## Tuning the volume per atom of TiO2 (rutile) by strain along [001] under uniaxial stress

To establish the strain along [001] under uniaxial stress that gives TiO2 (rutile) a volume per atom of 10.319 Å³, within 0.005 Å³, a series of WC calculations is run in SIESTA. Calculations are available only at -1.5, -0.75, 0, +0.75 and +1.5 %.

At 0 %, the starting point, the calculation gives 10.345 Å³. Stretching a crystal usually gives it more volume, as is known. As the value so far is too high, the search continues with −1.5 %, which produces 10.295 Å³. A straight line through the two most recent results suggests the target near −0.78 %. The closest available setting is at −0.75 %, and there the value is 10.321 Å³. The value is thus close enough to the target of 10.319 Å³, and the search concludes.